Goal: find the biaxial strain in the (0001) plane that brings the mean nearest-neighbour distance of Ga3InSb4 (P3m1) to 2.684 Å, give or take 0.003 Å. Method: PET-OMat-S, code: UPET 0.3.1. Only -3, -1.5, 0, +1.5 and +3 % are available as settings for a run.

We start at 0 % and get 2.718 Å. The current result is too high. It helps to recall that stretching a crystal usually moves its atoms apart. Following that, we moved to −1.5 %, with a result of 2.704 Å.

Fitting a straight line to the last two runs gives an estimate of about −3.6 %. We take −3 %, as close as we can get, and obtain 2.683 Å. That is close enough to 2.684 Å to count, so the search ends after three runs.

The runs described above are listed below in the order in which they were made.

| strain (%) | mean nearest-neighbour distance (Å) |
|---|---|
| 0 | 2.718 |
| −1.5 | 2.704 |
| −3 | 2.683 |